The aim of this part of the work was to locate the pressure for which the band gap of Si3N4 (Fd-3m) equals 3.33 eV within a tolerance of 0.01 eV. The calculations were carried out with revPBE in SIESTA. The crystal structures used in these calculations had been relaxed beforehand with PBE. Since runs are possible only at 0, 4, 8 and 16 GPa, the answer is restricted to these values.

The first calculation, at 0 GPa, gives 3.30 eV. The opening run used an extreme setting and fell short of the target. This left settings on only one side to test, so 8 GPa was tried next and yielded 3.40 eV. A straight line through the last two results reaches the target at about 2.4 GPa. The nearest available setting is 4 GPa, which gives 3.35 eV. No available setting reached the target of 3.33 eV within the tolerance. Although it lies between the results for the adjacent settings 0 GPa and 4 GPa, both miss it, with 4 GPa coming closest at 3.35 eV. A straight line between the two results would reach the target at about 2.4 GPa.